# Finding the pressure that gives Ti (P6/mmm) a chosen density

At which pressure does the density of Ti (P6/mmm) reach 5.086 g/cm³, within 0.020 g/cm³? PBEsol calculations in VASP answer this. Only 0, 3, 6 and 12 GPa are available as settings for the runs.

A first run at 0 GPa returns 4.850 g/cm³. We know that pressure raises the density. With the current value too low, this points to 3 GPa, which yields 4.968 g/cm³. A straight line through the last two runs reaches the target at about 6.0 GPa. The nearest available setting, 6 GPa, gives 5.080 g/cm³. We accept this result, since it falls within the tolerance around the target 5.086 g/cm³. The search ends after three runs.